Among 13 crystals of space group R-3m, find one with a refractive index of 2.7 (tolerance 0.1). Calculations: r2SCAN in the unnamed code, one candidate per run. Previous calculations provide the band gap for each candidate, listed below.

```
candidate,band gap (eV)
GaAlN2,3.06
Ga2HgSe2,1.59
NaYS2,2.71
MgCN2,4.29
Ba2CuO2F,2.54
NaYSe2,2.29
NaYO2,5.16
Cs4TiGeCl12,2.57
Sr3Ta2O8,4.88
LiAlO2,7.47
AlCuS2,1.79
Sr3V2O8,4.10
Si5GeN8,3.05
```

Earlier results for crystals of space group R-3m show that a larger band gap mostly goes with a lower refractive index, which guides the choice here. NaYO2 goes first and gives a refractive index of 1.8. As the value fell short of the target, Ga2HgSe2, whose band gap is smaller at 1.59 eV, was calculated next and gave 2.6. It matches 2.7, which ends the search after two runs.